Among 11 crystals that contain oxygen, the one with a Young's modulus of 238.7 GPa, within 8.0 GPa, is sought. The Young's modulus is calculated for one candidate at a time with MACE-MPA-0 in MACE 0.3.16.

The volume per atom of each candidate, known from earlier calculations, is listed in the following table.

| candidate | volume per atom (Å³) |
|---|---|
| BaSnO3 (R-3) | 16.90 |
| Sr2TiBiO6 (P4/mmm) | 14.44 |
| IrMo3O8 (P2/m) | 11.91 |
| KNa2CuO2 (I4mm) | 17.61 |
| YCuSeO (R3m) | 18.27 |
| Si2AsP3O14 (P1) | 10.15 |
| SrAu2SnO4 (P-3m1) | 17.75 |
| ScInO3 (R-3c) | 12.75 |
| Sr2SiGeO6 (Fm-3m) | 10.72 |
| Mn3RuO8 (Pm) | 11.26 |
| Ba2HfTiO6 (Fm-3m) | 13.96 |

Candidates were chosen with reference to earlier results for crystals that contain oxygen, which show that a larger volume per atom mostly goes with a lower Young's modulus.

A first calculation is performed for YCuSeO and yields a Young's modulus of 56.3 GPa. With the result below the target, IrMo3O8 is selected next for its smaller volume per atom of 11.91 Å³. This yields 184.2 GPa. Since the value is too low, the search moves to a smaller volume per atom. For Si2AsP3O14, with 10.15 Å³, 233.8 GPa is obtained. As this value lies within the tolerance of the target, the search among the crystals was concluded with this candidate.